# Target maximum zone-centre phonon frequency without LO shift: a search among crystals of three elements

The task is to find a crystal with a maximum zone-centre phonon frequency without LO shift of 152.4 cm⁻¹, within 20.0 cm⁻¹, among 8 crystals of three elements. Calculations run one by one with PET-MAD-S 1.6 in UPET. Table of volumes per atom, one per candidate, from earlier calculations:

| candidate | structure | volume per atom (Å³) |
|---|---|---|
| TiSiC2 | R3m | 11.67 |
| Al2AsP | R3m | 21.70 |
| NaAg3I4 | P-43m | 37.35 |
| Mg3Hg2Te5 | I-4m2 | 34.44 |
| TaNb2W | Heusler | 17.51 |
| Ga2InSb3 | I-4m2 | 30.90 |
| Zn6Te5Se | P-3m1 | 22.68 |
| HfWO4 | P2_1 | 10.86 |

The search relies on earlier results for crystals of three elements. In these, the maximum zone-centre phonon frequency without LO shift is mostly lower where the volume per atom is larger.

The search starts with TaNb2W, which gives 184.8 cm⁻¹.

That is too high. Next comes a crystal with a larger volume per atom: Al2AsP, at 21.70 Å³. It gives 413.0 cm⁻¹.

The result for Al2AsP moved away from the target, against the rule of thumb. The volume per atom is not all that counts. The search goes on. We are above the target, so we go to Mg3Hg2Te5, whose volume per atom of 34.44 Å³ is larger. This gives 279.4 cm⁻¹.

Too high. So the next pick has a larger volume per atom. NaAg3I4, with 37.35 Å³, gives 160.2 cm⁻¹.

This is the crystal the search was for. The search ends.